The task was to find the share of Cd replaced by Zn at which the lattice parameter a of Cd5SeS4 (Imm2) reached 3.971 Å, within 0.020 Å. This was answered with calculations using r2SCAN in VASP. Runs could be carried out only at 0, 20, 60, 80 and 100 %.

Starting at 80 %, the calculation returned 3.905 Å.

The value was below the target. Since a single run gave no direction, we tried 20 % next, which gave 4.103 Å.

The last two runs, joined by a straight line, pointed to about 60 %. The next run was therefore made at 60 %, the nearest available setting, and gave 3.964 Å.

This met the requirement, and no further runs were made.